Using PBE in Quantum ESPRESSO, we determined the pressure required for the volume per atom of Fe6TeSe5 (R32) to equal 15.9 Å³ within 0.1 Å³. Runs are available at 0, 2, 4 and 8 GPa and at no other settings.

At 0 GPa, the initial run gave a value of 17.8 Å³. The current result was too high, and given that pressure lowers the volume per atom, the appropriate next setting was 2 GPa. This run returned 17.2 Å³.

A linear estimate based on the last two runs places the target near 6.3 GPa. We therefore calculated at 8 GPa, the closest available setting, and obtained 15.9 Å³. With this value inside the tolerance, the search was concluded.